### Which pressure yields the wanted mean nearest-neighbour distance for TiO2 (P6_3/mmc)

The mean nearest-neighbour distance of TiO2 (P6_3/mmc) should come to 1.7865 Å, within 0.0020 Å. The pressure that achieves this is sought with MACE-MPA-0 in MACE 0.3.16. The available settings are 0, 2, 4, 6 and 8 GPa, and nothing in between can be run.

The first run, at 2 GPa, gives 1.8083 Å. So far the result is too high, and pressure usually brings the atoms closer together. That points to 4 GPa, which gives 1.7911 Å. The last step went the right way but not far enough. Next comes 8 GPa, further on. It gives 1.7702 Å. With the target bracketed by 4 GPa and 8 GPa, 6 GPa is tried next. Result: 1.7796 Å. No setting hits the target. 4 GPa and 6 GPa are neighbours, and 1.7865 Å lies between their results, but neither result is within the tolerance. Closest is 4 GPa, with 1.7911 Å. A straight line between the two reaches 1.7865 Å at about 4.8 GPa.